Which pressure brings the mean nearest-neighbour distance of Hf4Mo2BN (P-3m1) to 2.443 Å? We accept anything within 0.003 Å. To find out, we run PBE in VASP. The catch is that runs exist for 0, 4, 8 and 16 GPa and for nothing in between.

Start with 0 GPa. The value comes out at 2.461 Å.

The value came out too high. What we know is that pressure usually brings the atoms closer together. So 4 GPa is the sensible next step. It gives 2.443 Å.

That result falls inside the tolerance. The search ends here, with two runs in total.